### Finding the thickness of a film with (11-20) faces that gives Mg2CdHgTe4 (P3m1) its wanted mean nearest-neighbour distance

The task: find the thickness of a film with (11-20) faces that gives Mg2CdHgTe4 (P3m1) a mean nearest-neighbour distance of 2.7501 Å, within 0.0004 Å. We use PET-OMAD-S in UPET. Only the settings 4.6, 6.9, 9.2 and 11.4 Å are available for a run, and the search stays within them.

The search begins at 4.6 Å, which gives 2.7372 Å. The search starts at the end of the available range, but the value there is too low. As a result, every remaining candidate lies on one side, and 9.2 Å comes next. It yields 2.7498 Å. This meets the target: at 9.2 Å, the value is 2.7498 Å. In total, the search needs two runs.